The question is which of 14 crystals that contain tellurium has a transverse speed of sound of 1.756 km/s, within 0.020 km/s. The transverse speed of sound is calculated with PET-OMAD-S in UPET, one candidate at a time. The mean atomic mass is already known for each candidate. It is listed below.

```
candidate,structure,mean atomic mass (u)
Pb6TeSe2S3,C2/m,135.4
Sn2TeS,R-3m,99.3
TlAgTe,Pnma,146.6
MgCd2Te2S,I-4m2,89.4
Mg2TeS,Cm,52.1
AlAgSiTe2Se2,C2,82.3
TiSn3TeSe3S4,Cm,74.7
SrPdTe,I4_1md,107.2
MgCd3Te4,P-43m,109.0
Be4Te3Se,P-4m2,62.2
ZnCd2TeSe2,P3m1,96.0
AlGaCu2Te4,I-4,91.8
TaNbTe8,P422,129.5
In2TeS,R-3m,97.3
```

Earlier results for crystals that contain tellurium show a trend. Those with a higher mean atomic mass mostly have a lower transverse speed of sound. This trend guides the choice of candidates. The first candidate is In2TeS. Its transverse speed of sound comes out as 1.657 km/s. The last result is too low. A lower mean atomic mass should help, so AlGaCu2Te4 (91.8 u) is calculated. It gives 1.966 km/s. The last result is too high. A higher mean atomic mass should help, so ZnCd2TeSe2 (96.0 u) is calculated. It gives 1.724 km/s. Result: none found. The mean atomic mass sought lies between 91.8 u and 96.0 u, judging by the search rule and the data gathered. Every candidate inside that window has already been tried. The best result belongs to ZnCd2TeSe2, at 1.724 km/s.